# The density of crystals of two elements and a search for a set value

We search 17 crystals of two elements for a density of 6.73 g/cm³, allowing 0.30 g/cm³. One candidate at a time is calculated with PBE in VASP.

The mean atomic mass of each candidate is already known and is listed below.

| candidate | structure | mean atomic mass (u) |
|---|---|---|
| CaB6 | P-1 | 15.0 |
| ScAs3 | Cu3Au type | 67.4 |
| MgH2 | P4_2/m | 8.8 |
| Ru5B3 | P-6m2 | 67.2 |
| CsCu3 | Cu3Au type | 80.9 |
| Mg4Cd | Cmmm | 41.9 |
| Ti3W2 | P6/mmm | 102.3 |
| ScRe3 | I4/mmm | 150.9 |
| CdSe4 | P6/mmm | 85.7 |
| CuI | rock salt | 95.2 |
| SnTe | P6/mmm | 123.2 |
| ZrF2 | P1 | 43.1 |
| Ga4Si | P-3m1 | 61.4 |
| Hf3Br2 | Cmmm | 139.1 |
| OsSi3 | Fm-3m | 68.6 |
| BSe3 | Cu3Au type | 61.9 |
| BAs | wurtzite | 42.9 |

Earlier results for crystals of two elements show that those with a higher mean atomic mass mostly have a higher density. This guides the choice of the next candidate.

1. The calculation for Mg4Cd, the first candidate, gives 2.84 g/cm³.
2. The value falls short of the target. A crystal with a higher mean atomic mass is next, CdSe4 with 85.7 u, and it gives 4.54 g/cm³.
3. Joining the last two results by a straight line gives a mean atomic mass of about 142.1 u. Among those left, Hf3Br2, at 139.1 u, is nearest. Its result is 7.72 g/cm³.
4. Linear estimate for the mean atomic mass: about 122.5 u. The nearest remaining candidate, SnTe at 123.2 u, gives 6.74 g/cm³.

Its value matches the target of 6.73 g/cm³ within the tolerance, so this is the crystal we were looking for.